**Finding the biaxial strain in the (001) plane that gives Ti2N (I4_1/amd) a target density**

The density of Ti2N (I4_1/amd) depends on the biaxial strain in the (001) plane, and PET-OMAD-S runs in UPET 0.3.1 are used to find where it reaches 4.838 g/cm³, within 0.020 g/cm³. The workflow accepts -3, -1.5, 0, +1.5 and +3 % as settings and no others.

A first calculation at -1.5 % gives 5.030 g/cm³.
It is known that stretching a crystal usually lowers its density. As the value so far is too high, 0 % is the appropriate next setting. It yields 4.927 g/cm³.
The linear estimate from the last two runs is about +1.3 %. The run at +1.5 %, the closest available setting, gives 4.842 g/cm³.
The result matches the target 4.838 g/cm³ within the tolerance, so no further runs are needed.